The question here is which strain along [100] under uniaxial stress gives TaNbN2 (C2) a band gap of 0.40 eV, within 0.01 eV. We calculate the band gap with LDA, using VASP 6.6.1. The crystal structures come from an earlier relaxation with PBE. Only the settings -3.6, -2.4, -1.2 and 0 % are open to us for calculations.

We start at -3.6 % and obtain 0.23 eV.

I start at one end of the range, and the result falls short. This leaves settings on one side only. With -1.2 %, the value becomes 0.40 eV. This lies within the tolerance of the target, so the search ends after two runs.